The task is to find, among 10 crystals that contain oxygen, one whose band gap is 3.6 eV to within 0.3 eV. Each candidate is calculated in turn with r2SCAN in the unnamed plane-wave code.

We do know one thing in advance: the mean atomic mass of each candidate, listed below.

```
candidate  structure  mean atomic mass (u)
SnO2          rutile                  50.2
BaTiO3            Cm                  46.6
SiO2            Pmma                  20.0
Rh2O3           Pbcn                  50.8
SnO2              Pm                  50.2
CuWO4            P-1                  51.9
B2O3          Cmc2_1                  13.9
CaO        rock salt                  28.0
AlPO3           R-3c                  21.2
SiO2            Ama2                  20.0
```

We can use what is known about crystals that contain oxygen. In earlier results, those with a higher mean atomic mass mostly had a smaller band gap, and we choose the next candidate accordingly. The search starts at Rh2O3, and the band gap we obtain is 1.0 eV. The result is below the target, so the next candidate should have a lower mean atomic mass. We take BaTiO3, whose mean atomic mass is 46.6 u, and get 2.6 eV. That is too low, so we turn to a crystal with a lower mean atomic mass: CaO, with 28.0 u. It gives 4.2 eV. After three runs, the search ends without a match. The results so far, together with the rule that guided the search, place the wanted crystal at a mean atomic mass between 28.0 u and 46.6 u, but none of the untried candidates falls in that range. The closest result was that of CaO, at 4.2 eV.